### Setting the maximum atomic spin moment of MnFe3Co4 (Cm) by means of biaxial strain in the (001) plane

The target is a maximum atomic spin moment of 2.592 μB for MnFe3Co4 (Cm), with a tolerance of 0.005 μB. The setting varied is the biaxial strain in the (001) plane. Each run uses PBEsol in Quantum ESPRESSO. Calculations are available only at 0, +0.8, +1.6 and +2.4 %.

The first run is at 0 %. It gives 2.561 μB.

A value that is too low came from the first run. That run used a setting at the end of the range. The remaining candidates all lie on one side. +1.6 % comes next. The result is 2.627 μB.

A linear estimate from the last two runs puts the target near +0.75 %. The closest setting that can be used is +0.8 %. The run there gives 2.595 μB.

This value is close enough to the target. The search is complete.